# Screening of crystals of three elements for a chosen maximum atomic spin moment

The question here is which of 11 crystals of three elements has a maximum atomic spin moment of 2.94 μB, within 0.05 μB. I calculated the maximum atomic spin moment for one candidate at a time with vdW-DF-cx in VASP 6.6.1.

Earlier calculations give the mean nearest-neighbour distance for every candidate, as shown below.

```
candidate  structure  mean nearest-neighbour distance (Å)
LiCrTe2        P-3m1                               2.7801
CrAgTe2        P-3m1                               2.8121
MgCu3O4        P-43m                               1.9499
BaMn2Sn2      I4/mmm                               2.8680
MnCo2Si      Heusler                               2.4129
Fe2Ni3Au3      P-4m2                               2.6068
BaMn2In2      I4/mmm                               2.9093
BaMn2Pb2      I4/mmm                               2.9250
Fe2Co3Ni3      P-4m2                               2.4518
MnFe2Co         Pmmm                               2.4195
Fe2Ni3Pt3      P-4m2                               2.5757
```

In earlier results for crystals of three elements, those with a larger mean nearest-neighbour distance mostly had a larger maximum atomic spin moment. I relied on this when choosing the next candidate.

A first calculation for BaMn2In2 gave 3.71 μB. This is too high, so I turned to a crystal with a smaller mean nearest-neighbour distance: Fe2Ni3Au3, whose mean nearest-neighbour distance is 2.6068 Å. It gave 2.98 μB. With this result inside the tolerance, this crystal is the one sought, found after two runs.